You want to know what biaxial strain in the (100) plane brings the maximum zone-centre phonon frequency without LO shift of Li2PdO2 (Immm) to 514 cm⁻¹, give or take 4 cm⁻¹. I find out with RPBE in SIESTA. Keep in mind that the setup allows 0, +1, +2 and +3 % and nothing else.

The first run, at 0 %, gives 584 cm⁻¹. The first run was made at an extreme of the available settings, and the value obtained was too high. Only the settings on one side therefore remain, and +2 % is taken next. It gives 536 cm⁻¹.

Going by a straight line through the last two points, the target lies at about +2.9 %. So I take +3 %, the nearest setting, which gives 512 cm⁻¹. That is within the tolerance, and the search stops here.